Let's find a crystal among 13 crystals with the zinc-blende structure whose Debye temperature is 745 K, within 40 K. We run CP2K with LDA on one candidate at a time. Earlier calculations give us the mean nearest-neighbour distance of every candidate, as listed here:

| candidate | mean nearest-neighbour distance (Å) |
|---|---|
| AlAs | 2.438 |
| GeC | 1.951 |
| BN | 1.552 |
| BP | 1.944 |
| AlN | 1.876 |
| GaAs | 2.434 |
| InN | 2.149 |
| TiC | 2.009 |
| CdSe | 2.615 |
| InAs | 2.619 |
| ZnS | 2.299 |
| GaBi | 2.709 |
| ZnO | 1.955 |

We can use a trend from earlier results: among crystals with the zinc-blende structure, when the mean nearest-neighbour distance goes up, the Debye temperature mostly goes down. So when the Debye temperature should be lower, we pick a candidate whose mean nearest-neighbour distance is larger.

First up is GaAs, with a Debye temperature of 342 K.

This is below the target. The next crystal is InN, whose mean nearest-neighbour distance of 2.149 Å is smaller. It gives 378 K.

With the value below the target, AlN is tried next for its smaller mean nearest-neighbour distance of 1.876 Å. The result is 943 K.

A straight line through the two latest results crosses the target at a mean nearest-neighbour distance of about 1.972 Å. So we pick ZnO, with 1.955 Å, and get 387 K.

Linearly, the last two results point to a mean nearest-neighbour distance near 1.904 Å. The closest candidate still open is BP at 1.944 Å, which gives 1088 K.

Too high. GeC, whose mean nearest-neighbour distance is 1.951 Å, is larger in mean nearest-neighbour distance and gives 762 K.

That matches the target of 745 K, and we can stop after six runs.